Among 13 crystals of two elements, we calculate the density of one candidate at a time with r2SCAN+SOC in the unnamed plane-wave code, looking for one within 0.3 g/cm³ of 3.1 g/cm³. The mean atomic mass of every candidate is already known:

| candidate | mean atomic mass (u) |
|---|---|
| GaAs (zinc blende) | 72.3 |
| Li3Sb (I4/mmm) | 35.6 |
| PdGe (Pnma) | 89.5 |
| TaRu (CsCl type) | 141.0 |
| LiAu (CsCl type) | 102.0 |
| Al2Mo (P6/mmm) | 50.0 |
| V5Al (Cmmm) | 46.9 |
| ZrV2 (cubic Laves) | 64.4 |
| V6Mo (R-3) | 57.4 |
| CaF2 (fluorite) | 26.0 |
| SrO2 (I4/mmm) | 39.9 |
| Cu7Ge (Fm-3m) | 64.7 |
| TiW (Fd-3m) | 115.9 |

The choice is guided by a pattern seen earlier in crystals of two elements. Those whose mean atomic mass is higher mostly have a higher density.

We start with PdGe, which comes out at 9.2 g/cm³.

That is too high, so the next pick has a lower mean atomic mass: CaF2, at 26.0 u. It gives 3.2 g/cm³.

This crystal fits the target of 3.1 g/cm³, and the search ends here.